### The electron affinity of AlAgS2 (P3m1) as a function of thickness of a film with (11-20) faces: search for the target value

The thickness of a film with (11-20) faces at which the electron affinity of AlAgS2 (P3m1) reaches 4.39 eV within 0.02 eV is sought. It is determined by PBEsol calculations with VASP. Results can be obtained at 5.2, 8.7, 12.2 and 15.7 Å and at no intermediate or additional settings.

At 5.2 Å, a value of 4.64 eV is obtained.

The opening run at the outermost setting gave too high a value. The search was accordingly continued on the only side left, with 12.2 Å, for which 4.31 eV was obtained.

Since the target falls between the values at 5.2 Å and 12.2 Å, a run at 8.7 Å follows, yielding 4.40 eV.

This is within the tolerance, and the search ends.